## Which of the crystals that contain silicon has the wanted density

The task is to find, among 11 crystals that contain silicon, a crystal whose density is 3.1 g/cm³ within 0.3 g/cm³. Calculations with RPBE in the unnamed plane-wave code treat one candidate after another. The candidates and their known mean atomic masses are as follows.

```
candidate	mean atomic mass (u)
SiC (zinc blende)	20
TaSi2 (P6_422)	79
MoSi2 (P6_222)	51
SiO2 (P3_121)	20
WSi2 (I4/mmm)	80
OsSi (CsCl type)	109
SiC (P6_3mc)	20
Ni3Si (Cu3Au type)	51
ZrSi2 (Cmcm)	49
SiO2 (rutile)	20
NiSi (Pnma)	43
```

The choice of candidate follows a pattern seen earlier for crystals that contain silicon. Where the mean atomic mass is higher, the density is mostly higher as well.

1. The first candidate is NiSi, with a density of 5.8 g/cm³.
2. Too high. The next candidate should have a lower mean atomic mass, so we take SiC (zinc blende) (20 u). Its result is 3.1 g/cm³.

That settles the search: this crystal is the one wanted.